## Target mean nearest-neighbour distance for MgTiO3 (R-3): search over biaxial strain in the (0001) plane

The biaxial strain in the (0001) plane is sought at which MgTiO3 (R-3) has a mean nearest-neighbour distance of 1.9109 Å, to within 0.0020 Å. The mean nearest-neighbour distance is calculated with rigid-ion Morse using LAMMPS. Calculations are available only at the following settings: -2, -1, 0, +1 and +2 %.

At 0 %, the first run yields 1.9291 Å.
It is known that stretching a crystal usually moves its atoms apart. As the value was too high, the search moved to −1 %, and the result was 1.9200 Å.
A linear estimate based on the last two runs points to about −2.0 %, and the nearest available setting, −2 %, yields 1.9112 Å.
The deviation from the target is within the tolerance. The search therefore ends.